Finding the share of Cu replaced by Ag that gives Cu3TeS3Cl (R3m) a wanted mean nearest-neighbour distance

For Cu3TeS3Cl (R3m), we look for the share of Cu replaced by Ag that brings the mean nearest-neighbour distance to 2.3431 Å, within 0.0080 Å. Each setting is calculated with PBE, using GPAW 26.7.0. The available settings are 0, 33.3, 66.7 and 100 %. Runs at other values are not possible.

The first run, at 66.7 %, gives 2.3914 Å.

Too high. One run alone does not tell which way to move, so a second run follows at 0 %, giving 2.3375 Å.

This is within the tolerance, so the search stops here.

If the runs are interpolated, the value 2.3431 Å is reached at roughly 6.9 %.